Which of 9 crystals of space group I-4m2 has a minimum optical phonon frequency of 20.6 cm⁻¹, within 3.0 cm⁻¹? To find out, I calculated the minimum optical phonon frequency of the candidates one at a time with PET-OMat-S in UPET 0.3.1.

The following table gives the volume per atom of the candidates, taken from earlier calculations.

```
candidate,volume per atom (Å³)
Li2FeCuO4,8.9
FePdB2,9.3
Al6GaSb7,30.2
Hg5TeSe4,32.0
NbSi4C5,11.3
Be4CdSe3S2,18.2
Zn2PbSeS2,26.0
Al3SbAs2,25.7
Sc2InN3,15.1
```

In earlier results for crystals of space group I-4m2, the volumes per atom and minimum optical phonon frequencies mostly move in opposite directions, a larger volume per atom going with a lower minimum optical phonon frequency. I used this when choosing among the candidates.

The first candidate was Al6GaSb7, for which the minimum optical phonon frequency came out as 38.8 cm⁻¹. That is too high, so I took a crystal with a larger volume per atom next: Hg5TeSe4, with a volume per atom of 32.0 Å³. It gave 19.9 cm⁻¹. The search can stop here, as this crystal matches the target value, 20.6 cm⁻¹.